Calculations with r2SCAN+D3(BJ) in GPAW were used to establish the shear strain between [110] and [001] at which ZnTe (zinc blende) attained a minimum direct gap of 1.842 eV, with a tolerance of 0.009 eV. The grid of settings comprised 0, +1.5, +3 and +4.5 % only.

The search began at 0 %, where the value was 1.959 eV.

Since the result from the extreme setting used first was too high, all remaining candidates lay on one side of it. The run with +3 % followed and yielded 1.843 eV. The value was within the tolerance, and the search was complete after two runs.